Reaching a set volume per atom in AlNi2As (Pmc2_1) by adjusting the biaxial strain in the (100) plane

At which biaxial strain in the (100) plane does the volume per atom of AlNi2As (Pmc2_1) come to 14.01 Å³, within 0.02 Å³? Calculations with PW91 in SIESTA answer this. No values are stored for settings other than 0, +1, +2 and +3 %.

The first run, at 0 %, gives 13.68 Å³. It is known that stretching a crystal usually gives it more volume. With the current value too low, the next setting is +2 %, and it gives 13.90 Å³. Drawing a straight line through the last two results puts the target near +3.0 %. The closest setting on offer, +3 %, gives 14.00 Å³. This is within the tolerance, so the search ends here.